We want the electron affinity of BaF2 (fluorite) to be 1.12 eV, within 0.02 eV, and vary the thickness of a film with (111) faces to get there. The calculations use PBE in VASP 6.6.1. Possible runs are restricted to the settings 3.6, 7.2, 10.9 and 14.5 Å.

We start at 3.6 Å and obtain 1.47 eV. Next run: 10.9 Å, which gives 1.18 eV. It was chosen because the first run used a setting at one end of the range and gave too high a value, so all remaining candidates lie on one side.

The direction was right but the step too small. A run at 14.5 Å gives 1.13 eV. This is within the tolerance, so the search stops here.